# Finding the biaxial strain in the (10-10) plane that gives ScGaN2 (R-3m) a set density

At which biaxial strain in the (10-10) plane would the density of ScGaN2 (R-3m) come to 5.53 g/cm³, within 0.01 g/cm³? We answered this with PET-OMat-S runs in UPET. The available runs covered -0.5, 0, +0.5 and +1 % and no other settings.

The first run, at 0 %, gave 5.55 g/cm³. So far the value had been too high. As stretching a crystal usually lowers its density, the search continued at +0.5 %, where the result was 5.52 g/cm³. This was within the tolerance, and the search ended after two runs. Interpolated between the runs, 5.53 g/cm³ itself corresponded to about +0.333 %.